Screening crystals that contain molybdenum by minimum direct gap

Among 13 crystals that contain molybdenum, we look for a minimum direct gap of 1.32 eV within 0.03 eV, computing each candidate with rev-vdW-DF2 in Quantum ESPRESSO 7.5. The table below lists the formation energy of each candidate from earlier calculations.

| candidate | structure | formation energy (eV/atom) |
|---|---|---|
| WMo3Se7S | P3m1 | −0.691 |
| Mo4Te5Se3 | Pm | −0.372 |
| WMoSe2S2 | P-6m2 | −0.813 |
| W3MoTe8 | Imm2 | −0.102 |
| W2Mo2Te3Se5 | P3m1 | −0.406 |
| W2Mo2Te5S3 | Pm | −0.391 |
| WMoSeS3 | P3m1 | −0.892 |
| MoSeS | P6_3mc | −0.856 |
| W3MoTe2Se6 | Pm | −0.444 |
| WMoTe2S2 | P3m1 | −0.483 |
| WMoTeSe3 | P-3m1 | −0.459 |
| W3MoSe3S5 | Pm | −0.835 |
| Mo2SeS3 | P2_1/m | −0.947 |

Among crystals that contain molybdenum, a higher formation energy has mostly gone together with a smaller minimum direct gap in earlier results, and the search makes use of this.

1. Candidate one is W3MoTe2Se6, which yields 0.99 eV.
2. To raise the result, we pick WMo3Se7S, whose formation energy is lower at −0.691 eV/atom. The calculation gives 0.94 eV.
3. The rule of thumb fails for WMo3Se7S, so more than the formation energy matters here. We go on with the search. To raise the result, we pick Mo2SeS3, whose formation energy is lower at −0.947 eV/atom. The calculation gives 1.33 eV.

This crystal is the one the search looks for, and the search ends after three runs.